### Finding the strain along [0001] under uniaxial stress that gives ZnHgS2 (P3m1) a desired uniaxial stress

To find out which strain along [0001] under uniaxial stress gives ZnHgS2 (P3m1) a uniaxial stress of -1.55 GPa, within 0.10 GPa, we carry out a series of Stillinger-Weber calculations in LAMMPS 22 Jul 2025. Calculations are available only at the following settings: -1.6, -0.8, +0.8 and +1.6 %.

We begin at +0.8 % and obtain 0.67 GPa. The value so far is too high. Since more stretching needs more tensile stress, the next setting to try is -0.8 %, which gives -0.72 GPa. From a linear estimate based on the last two runs, the target should be reached near -1.76 %. The closest setting we can use is -1.6 %, and it yields -1.51 GPa. That is close enough to the target of -1.55 GPa, and the search stops.